Adjusting the biaxial strain in the (11-20) plane until TiCo6Ge6 (P6/mmm) has the required density of states near the Fermi level

Which biaxial strain in the (11-20) plane puts the density of states near the Fermi level of TiCo6Ge6 (P6/mmm) at 0.79 states/eV per atom, within 0.01 states/eV per atom? Calculations with LDA in VASP 6.6.1 settle it. Relaxation was done separately, with PBEsol. Runs are only available at -2, -1, 0, +1 and +2 %.

First run at +2 %, result 0.88 states/eV per atom. The value from the first run, at the edge of the available settings, is too high. That leaves one direction only, and +1 % gives 0.84 states/eV per atom. A straight line through the last two runs reaches the target at about -0.2 %. The nearest available setting is 0 %, which gives 0.81 states/eV per atom. The last two runs, joined by a straight line, put the target near -0.7 %. The closest available, -1 %, gives 0.79 states/eV per atom. That meets the target of 0.79 states/eV per atom within the tolerance, so no further runs are needed.